### Finding the biaxial strain in the (110) plane that gives Ge (diamond) a chosen volume per atom

Calculations with LDA in GPAW determine the biaxial strain in the (110) plane that brings the volume per atom of Ge (diamond) to 21.85 Å³ within 0.02 Å³. Runs are possible only at -1.5, -1, -0.5 and 0 %.

At 0 % the value is 22.33 Å³.

As stretching a crystal usually gives it more volume, a value that is too high points to -1 %. That run gives 22.01 Å³.

The last two runs, joined by a straight line, put the target near -1.50 %. At -1.5 %, the closest setting available: 21.85 Å³.

The search is complete after three runs, as this result lies within tolerance.

The runs described above, in order:

| strain (%) | volume per atom (Å³) |
|---|---|
| 0 | 22.33 |
| -1 | 22.01 |
| -1.5 | 21.85 |